## Screening of crystals of space group P4/mmm that contain fluorine by linear thermal expansion coefficient at 300 K

From a set of 9 crystals of space group P4/mmm that contain fluorine, a crystal with a linear thermal expansion coefficient at 300 K of 21.76 ×10⁻⁶/K, allowing a deviation of 0.80 ×10⁻⁶/K, is to be found. Each candidate is calculated individually in Quantum ESPRESSO at the PBEsol level. For each candidate, the shear modulus obtained in earlier calculations is shown below.

```
candidate,shear modulus (GPa)
CsRbF2,12
CaPbF4,31
Na2HF,25
Cs2HF,9
SrCaF4,37
BaSrF4,29
RbKF2,16
CaCdF4,36
K2HF,15
```

Candidates are selected using a trend found in earlier results for crystals of space group P4/mmm that contain fluorine: those with a higher shear modulus mostly have a smaller linear thermal expansion coefficient at 300 K.

1. The first candidate is K2HF, for which a linear thermal expansion coefficient at 300 K of 36.53 ×10⁻⁶/K is obtained.
2. This result is above the target, so a crystal with a higher shear modulus is taken next: CaPbF4, whose shear modulus is 31 GPa. It gives 22.00 ×10⁻⁶/K.

This is within the tolerance around the target of 21.76 ×10⁻⁶/K, so this crystal is the one sought. The search is ended after two runs.